I want to know at which pressure the longitudinal speed of sound of ZrO2 (P4_2/nmc) reaches 8.145 km/s, within 0.060 km/s. I answer this with PBEsol calculations in VASP. The available runs cover 0, 5, 10, 15 and 20 GPa and nothing in between.

The run at 0 GPa comes out at 6.905 km/s.

My first run used a setting at one end of the available range, and the value came out too low. That left only the settings on one side. I ran 5 GPa next, and it gave 7.344 km/s.

From a straight line through the last two runs I expect the target near 14.1 GPa, so I go to 15 GPa, the closest available. The result is 7.939 km/s.

The linear estimate from the last two points is 18.5 GPa. I take 20 GPa as the nearest available setting. It gives 8.162 km/s.

This lies close enough to the target of 8.145 km/s, and I stopped after four runs.